We want to find the strain along [110] under uniaxial stress at which KI (rock salt) has a mean nearest-neighbour distance of 3.5350 Å, allowing 0.0005 Å either way. Each run is a calculation with PET-MAD-S 1.6 in UPET 0.3.1. Runs are available at -1.5, -1, -0.5 and 0 % and at no other settings.

We start at -1.5 % and get 3.5282 Å.

The value so far is too low. We know that stretching a crystal usually moves its atoms apart, so the next setting to try is -0.5 %. It gives 3.5352 Å.

We are now close enough to the target of 3.5350 Å, and the search is complete after two runs.